### The biaxial strain in the (001) plane at which MgZn3Te4 (Amm2) reaches a target band gap

We look for the biaxial strain in the (001) plane that brings the band gap of MgZn3Te4 (Amm2) to 1.826 eV within 0.002 eV, using r2SCAN in GPAW. Only -0.75, 0, +0.75 and +1.5 % are available as settings for the runs.

We start at 0 % and obtain 1.819 eV. The result lies below the target. To find the direction, we run at +1.5 %, which yields 1.705 eV.

That moves away from the target, so the next run is at -0.75 %, in the opposite direction, and yields 1.825 eV. This matches the target 1.826 eV within the tolerance, so no further run is needed. The search uses three runs.

The following table collects the runs in the sequence in which they are carried out.

| strain (%) | band gap (eV) |
|---|---|
| 0 | 1.819 |
| 1.5 | 1.705 |
| -0.75 | 1.825 |